At which pressure does the lattice parameter c of GaBP2 (P-4m2) come to 5.030 Å, within 0.009 Å? Calculations with PBEsol+D3(BJ), run in SIESTA, are used to settle this. The available settings are 0, 5, 10, 15 and 20 GPa, and runs at any other setting are not possible.

The first run, at 0 GPa, gives 5.125 Å. It is known that pressure usually shortens the lattice parameters. With the value so far too high, the workflow continues on the side this indicates and calculates 5 GPa, which yields 5.072 Å.

A straight line through the last two runs reaches the target at about 9.0 GPa. The nearest available setting is 10 GPa, which gives 5.029 Å. With this, the target of 5.030 Å is met within the tolerance, and no further runs are needed.